# Tuning the volume per atom of Ge2Se3S (C2) by varying the biaxial strain in the (100) plane

Search over biaxial strain in the (100) plane for Ge2Se3S (C2), target volume per atom 28.66 Å³ within 0.04 Å³, using SevenNet-0 in SevenNet 0.13.0. The settings are limited to -1, 0, +1 and +2 %.

First run at 0 %: 28.39 Å³. The result so far is too low, and stretching a crystal usually gives it more volume. +1 % is therefore next and gives 28.66 Å³. This lies within tolerance. No further runs are needed.